The question addressed here is which of 13 films that contain aluminium reaches an electron affinity of 4.05 eV, allowing a deviation of 0.07 eV. Candidates were calculated singly with HSE06@PBE in GPAW. Before these calculations, all structures were relaxed with PBEsol.

The table below gives, for each candidate, the band gap obtained in earlier calculations.

| candidate | crystal structure | film | band gap (eV) |
|---|---|---|---|
| AlAgO2(11-20) | R-3m | 8.6 Å | 2.8 |
| AlIn2As3(100) | I-4m2 | 6.3 Å | 0.8 |
| AlH3(001) | Pnnm | 8.6 Å | 3.3 |
| AlInTeC(11-20) | R3m | 5.8 Å | 1.0 |
| Al2AsP(11-20) | R3m | 11.8 Å | 1.8 |
| Al3SbAs2(11-20) | P3m1 | 10.3 Å | 1.1 |
| Al3Ga2InAs6(010) | Cm | 6.1 Å | 0.8 |
| AlGa4InAs2P4(010) | Cm | 17.8 Å | 1.4 |
| Al2Si2O7(001) | C2/c | 8.8 Å | 6.6 |
| AlN(110) | zinc blende | 9.3 Å | 3.9 |
| Al5AsP4(100) | I-4 | 13.1 Å | 1.0 |
| Al2In3As5(100) | Imm2 | 4.2 Å | 2.2 |
| Al2GaP3(010) | Imm2 | 11.6 Å | 2.0 |

The selection is guided by earlier results for films that contain aluminium: in these, a larger band gap mostly goes with a smaller electron affinity. Starting with Al2In3As5(100), the result is 3.48 eV. As the result falls short of the target, the search moves to a smaller band gap. The next candidate, Al3SbAs2(11-20) (1.1 eV), yields 4.28 eV. Linear estimate from the last two results: a band gap of about 1.4 eV. The closest remaining candidate is AlGa4InAs2P4(010), at 1.4 eV. It gives 4.13 eV. As the result exceeds the target, the search moves to a larger band gap. The next candidate, Al2AsP(11-20) (1.8 eV), yields 4.17 eV. The result for Al2AsP(11-20) does not follow the expected trend and moves away from the target. The band gap is therefore only a partial guide, and further candidates are considered. The next candidate is Al2GaP3(010), selected for its larger band gap of 2.0 eV, since the previous value was too high. Its result is 4.06 eV. The result falls within the tolerance, so this crystal is the one that was looked for, and the search ends after five runs.